Calculations with PBEsol, performed in GPAW, are used to determine the biaxial strain in the (0001) plane at which Sr3HfTi2O9 (P-3m1) attains a mean nearest-neighbour distance of 2.119 Å, to within 0.003 Å. The set of settings at which calculations were possible is limited to -3, -1.5, 0, +1.5 and +3 %.

At +1.5 %, the initial run yields 2.130 Å.
The search has so far produced a value that is too high. As stretching a crystal usually moves its atoms apart, the next run is made at 0 %, which returns 2.118 Å.
With this result inside the tolerance, the search is complete after two runs.